### The mean nearest-neighbour distance of crystals of two elements: selection of a crystal with the wanted value

Which of 15 crystals of two elements has a mean nearest-neighbour distance of 2.4601 Å, within 0.0300 Å? Candidates are calculated one after another with AM05 in Quantum ESPRESSO 7.5.

Known values of the mean atomic mass for all candidates are as follows.

```json
[
  {"candidate": "GeO2", "structure": "P3_221", "mean atomic mass (u)": 35},
  {"candidate": "CdO", "structure": "zinc blende", "mean atomic mass (u)": 64},
  {"candidate": "RuSb2", "structure": "Pnnm", "mean atomic mass (u)": 115},
  {"candidate": "InN", "structure": "wurtzite", "mean atomic mass (u)": 64},
  {"candidate": "MnNi3", "structure": "Cu3Au type", "mean atomic mass (u)": 58},
  {"candidate": "MnPt3", "structure": "Cu3Au type", "mean atomic mass (u)": 160},
  {"candidate": "CdTe", "structure": "wurtzite", "mean atomic mass (u)": 120},
  {"candidate": "Ta2C", "structure": "CdI2 type", "mean atomic mass (u)": 125},
  {"candidate": "SnC", "structure": "wurtzite", "mean atomic mass (u)": 65},
  {"candidate": "GaAs", "structure": "zinc blende", "mean atomic mass (u)": 72},
  {"candidate": "ZrS2", "structure": "P4_2/nmc", "mean atomic mass (u)": 52},
  {"candidate": "PdO", "structure": "P4_2/mmc", "mean atomic mass (u)": 61},
  {"candidate": "GeSn", "structure": "zinc blende", "mean atomic mass (u)": 96},
  {"candidate": "GaN", "structure": "zinc blende", "mean atomic mass (u)": 42},
  {"candidate": "FePt3", "structure": "Cu3Au type", "mean atomic mass (u)": 160}
]
```

Earlier results for crystals of two elements show that those with a higher mean atomic mass mostly have a larger mean nearest-neighbour distance. This is used to guide the choice of candidates.

A mean nearest-neighbour distance of 2.2021 Å is obtained for CdO, the first candidate. The result is too low. RuSb2, whose mean atomic mass is higher at 115 u, follows and gives 2.6138 Å. From a straight line through the two latest results, a mean atomic mass of about 96 u is expected. Of the remaining crystals, GeSn (96 u) is nearest, giving 2.6479 Å. GeSn does not follow the rule of thumb, as its result moved away from the target. The mean atomic mass thus does not account for everything, and the search is continued. Since the value is too high, GaAs is calculated next for its lower mean atomic mass of 72 u. The result is 2.4546 Å. The search among the crystals ends here, since this one fulfils the condition.